# Searching crystals of space group C2/m that contain nitrogen for a crystal of given static permittivity

The task is to find which of 10 crystals of space group C2/m that contain nitrogen reaches a static permittivity of 29.9 ±2.0. Candidates are run one by one with PBEsol in the unnamed plane-wave code. Each candidate's minimum direct gap, from earlier calculations:

```json
[
  {"candidate": "Y2C3N6", "minimum direct gap (eV)": 2.55},
  {"candidate": "GaAlN2", "minimum direct gap (eV)": 2.16},
  {"candidate": "YSc2In2N5", "minimum direct gap (eV)": 1.45},
  {"candidate": "Sc4InN5", "minimum direct gap (eV)": 1.31},
  {"candidate": "ScInN2", "minimum direct gap (eV)": 1.44},
  {"candidate": "Sc3In2N5", "minimum direct gap (eV)": 1.47},
  {"candidate": "Sc2Ga2InN5", "minimum direct gap (eV)": 2.00},
  {"candidate": "Mg2ZnC3N6", "minimum direct gap (eV)": 3.15},
  {"candidate": "Al3InN4", "minimum direct gap (eV)": 3.04},
  {"candidate": "Y3InN4", "minimum direct gap (eV)": 1.35}
]
```

For crystals of space group C2/m that contain nitrogen, previous calculations show minimum direct gap and static permittivity mostly moving in opposite directions: a larger minimum direct gap, a lower static permittivity. The choice follows from that.

1. Starting with Sc4InN5: 46.0.
2. Since the value is too high, the next candidate is Sc2Ga2InN5, whose minimum direct gap is larger (2.00 eV). Result: 73.1.
3. The result of Sc2Ga2InN5 moved away from the target, so the minimum direct gap is only part of the picture. Since the value is too high, the next candidate is Mg2ZnC3N6, whose minimum direct gap is larger (3.15 eV). Result: 11.3.
4. Fell short. Next, Y2C3N6, whose minimum direct gap is smaller at 2.55 eV, gives 11.2.
5. Y2C3N6 breaks the rule of thumb and moves away from the target. The minimum direct gap isn't everything. As the value fell short of the target, GaAlN2, whose minimum direct gap is smaller at 2.16 eV, was calculated next and gave 30.1.

That is the one, so no further candidates need to be checked.